We want to find the pressure at which Ta2C (CdI2 type) has a Young's modulus of 309 GPa, to within 2 GPa, using PET-OMAD-S in UPET 0.3.1. Runs are only possible at the following settings: 0, 3, 6 and 9 GPa.

Starting from 0 GPa, the result is 285 GPa. The first run used the setting at the very end of the range, and its result came out too low. That leaves only the settings on one side of it, so the next run used 3 GPa, which gave 296 GPa.

From a straight line through the previous two points, the target should lie at roughly 6.5 GPa. Running at the nearest setting, 6 GPa, gives 308 GPa. This lies within the tolerance of the target, so the search ends here, after three runs.